Films with (110) faces: search for a set ionisation energy

Which of 9 films with (110) faces had an ionisation energy of 6.7 eV, to within 0.2 eV, was determined by calculating one candidate at a time with vdW-DF-cx in SIESTA 5.4.2. The crystal structures had been relaxed beforehand with PBEsol.

The following table gives the band gap of the candidates, as found in earlier calculations.

```
candidate      crystal structure    film  band gap (eV)
ZrHfO4(110)               I4_1/a   3.6 Å          3.644
Y2Sc3N5(110)              I4/mmm   4.7 Å          0.398
Ge2N2O(110)               Cmc2_1   4.9 Å          1.929
SiGeO4(110)               C222_1   5.0 Å          4.423
HfSiO4(110)                F-43m   8.7 Å          0.825
BPC2(110)                 P222_1   5.7 Å          0.211
SnPb4Se5(110)             I4/mmm  12.1 Å          0.786
BaLi4P2(110)            I4_1/amd   8.2 Å          0.232
Cs2SnCl6(110)              Fm-3m  11.0 Å          2.601
```

Since earlier results for films with (110) faces had mostly paired a larger band gap with a higher ionisation energy, this relation was used to pick the next candidate. The search started with SnPb4Se5(110), for which the result was 4.2 eV. Since the value was below the target, the search moved to a larger band gap with Cs2SnCl6(110), at 2.601 eV, which gave 7.0 eV. A straight line through the last two results put the target at a band gap of about 2.407 eV. Of the remaining candidates, Ge2N2O(110) (1.929 eV) came nearest and gave 6.6 eV. This was the crystal that had been looked for, and the search ended.